Which biaxial strain in the (001) plane brings the volume per atom of ZnCu2SnSe3S (Cm) to 22.138 Å³, give or take 0.020 Å³? The calculations below, done with PBEsol in VASP 6.6.1, settle it. Settings other than 0, +1, +2 and +3 % could not be run, so only those values are covered.

At 0 %, the first calculation comes out at 21.848 Å³.

Given that stretching a crystal usually gives it more volume and that the result is too low, +1 % is next. That run returned 22.003 Å³.

A straight line through the last two runs reaches the target at about +1.9 %. The nearest available setting is +2 %, which gives 22.140 Å³.

Close enough: the result is within tolerance, and three runs were needed in total.

For reference, this table lists every run from the steps above, in order.

```
strain (%)	volume per atom (Å³)
0	21.848
1	22.003
2	22.140
```